Finding the shear strain between [001] and [110] that sets the mean nearest-neighbour distance of AlAs (zinc blende)

Which shear strain between [001] and [110] brings the mean nearest-neighbour distance of AlAs (zinc blende) to 2.4605 Å within 0.0010 Å? Runs with PET-OMat-S in UPET 0.3.1 answer this. The available settings are 0, +1.5, +3 and +4.5 %. No other settings can be run.

First run: +3 %, giving 2.4676 Å. This is too high. One run does not show which way to go, so we try +1.5 %. It gives 2.4751 Å. A straight line through the last two points gives about +4.4 %. The nearest available setting is +4.5 %. It yields 2.4603 Å. This is within the tolerance, so the search ends.